This section determines, by PBE calculations in GPAW 26.7.0, the strain along [001] under uniaxial stress for which the minimum direct gap of Si2GeO6 (C222) is 4.31 eV, within 0.01 eV. Calculations can be carried out only at the following settings: -2, -1, 0, +1 and +2 %.

The initial run is made at -1 % and gives 4.39 eV.

The value lies above the target. To establish the direction, a second run is made at 0 %, with the result 4.36 eV.

A straight line through the last two runs reaches the target at about +1.7 %. The nearest available setting, +2 %, gives 4.27 eV.

Drawing a straight line through the two latest results gives about +1.1 % for the target. The run is made at +1 %, the nearest available setting, and yields 4.32 eV.

This result lies within the tolerance, and the search ended.